Among 11 crystals that contain tungsten, we look for one whose formation energy comes to -0.36 eV/atom, allowing 0.09 eV/atom. The formation energy is obtained with PBE in CP2K, candidate by candidate.

The following table gives the mean atomic mass, known already, for all candidates.

```json
[
  {"candidate": "WS3 (P4/ncc)", "mean atomic mass (u)": 70.00},
  {"candidate": "TaWSe8 (P422)", "mean atomic mass (u)": 99.66},
  {"candidate": "W3Mo (Fm-3m)", "mean atomic mass (u)": 161.87},
  {"candidate": "WO3 (ReO3 type)", "mean atomic mass (u)": 57.96},
  {"candidate": "CrW4 (R-3m)", "mean atomic mass (u)": 157.47},
  {"candidate": "WMoTeO9 (P3m1)", "mean atomic mass (u)": 45.95},
  {"candidate": "TaWGe4 (P4/mmm)", "mean atomic mass (u)": 109.22},
  {"candidate": "WSi2GeO8 (C2/m)", "mean atomic mass (u)": 36.72},
  {"candidate": "Sr2MgWO6 (I4/m)", "mean atomic mass (u)": 47.94},
  {"candidate": "V2WGe6 (C222)", "mean atomic mass (u)": 80.17},
  {"candidate": "Ti2WC3 (I4/mmm)", "mean atomic mass (u)": 52.60}
]
```

For crystals that contain tungsten, earlier results link a higher mean atomic mass to a higher formation energy in most cases. The choice of the next candidate follows this rule.

Calculated first, W3Mo has a formation energy of 0.00 eV/atom. With the last value too high, CrW4 is taken next, as its mean atomic mass (157.47 u) is lower. The calculation yields 0.07 eV/atom. The result for CrW4 moved away from the target, against the rule of thumb, so the mean atomic mass is evidently not all that counts. The search therefore continues. Since the value exceeds the target, the search moves to TaWGe4, whose mean atomic mass of 109.22 u is lower. Its result is -0.01 eV/atom. The result lies above the target. The next candidate therefore has a lower mean atomic mass, namely TaWSe8 at 99.66 u, and gives -0.34 eV/atom. Here the target of -0.36 eV/atom is met, and the crystal in question has been found after four runs.